# Finding the strain along [1-100] under uniaxial stress that gives Al2GaAs3 (P3m1) the wanted uniaxial stress

The target is a uniaxial stress of 1.5 GPa for Al2GaAs3 (P3m1), within 0.2 GPa. I varied the strain along [1-100] under uniaxial stress and calculated each setting with PET-OMAD-S+D3(BJ) in UPET 0.3.1. The settings available to me are -1.6, -0.8, +0.8 and +1.6 %, and nothing in between.

Starting at +0.8 %, I got 0.8 GPa.

The current value is too low. The relevant fact here is that more stretching needs more tensile stress. Following it, the next setting is +1.6 %. That run gives 1.6 GPa.

That result meets the target within the tolerance. No further runs are needed.

By interpolation between the runs, 1.5 GPa falls at about +1.500 %.